## Reaching a target density in AlIn3O6 (R3) by adjusting the biaxial strain in the (0001) plane

We seek the biaxial strain in the (0001) plane at which AlIn3O6 (R3) has a density of 6.93 g/cm³, to within 0.01 g/cm³. The answer comes from LDA calculations run in VASP 6.6.1. The accessible settings are limited to -1.6, -0.8, 0, +0.8 and +1.6 %.

The search begins at +0.8 %, which yields 6.83 g/cm³.

So far the value is too low. The relevant fact is that stretching a crystal usually lowers its density. Accordingly, -0.8 % is tried next. Its result is 6.95 g/cm³.

The results at -0.8 % and +0.8 % bracket the target. A run at 0 %, which lies between them, gives 6.89 g/cm³.

Between -0.8 % and 0 % there is no further setting to try. The target of 6.93 g/cm³ lies between their results, yet both miss the tolerance. The nearer result, 6.95 g/cm³, belongs to -0.8 %. A linear estimate puts the crossing at about -0.53 %.